Calculations with PBE in VASP are used to find the thickness of a film with (010) faces at which the minimum direct gap of SiGeO4 (P2_1/c) matches 2.79 eV, with a tolerance of 0.02 eV. Runs were possible at 4.4, 6.6, 8.7 and 10.9 Å only, and the discussion below is confined to these settings.

As a starting point, the calculation at 10.9 Å gives 2.74 eV. The value obtained at the extreme setting used first is too low. This leaves only the settings on one side to be examined, beginning with 8.7 Å, for which the calculation gives 2.79 eV. This is sufficiently close to the target value of 2.79 eV, and the search ends here.